The question is at which biaxial strain in the (0001) plane the density of Ga2SeS (P-6m2) reaches 4.601 g/cm³, within 0.006 g/cm³. I answered it with PET-OMat-S+D3(BJ) calculations in UPET. The available settings for runs are -1.5, -1, -0.5 and 0 %, and no others.

The first setting is -0.5 %. The result is 4.561 g/cm³. The value so far is too low. Since stretching a crystal usually lowers its density, the next run was -1 %, which gave 4.599 g/cm³. This lies within the tolerance of the target, which ends the search.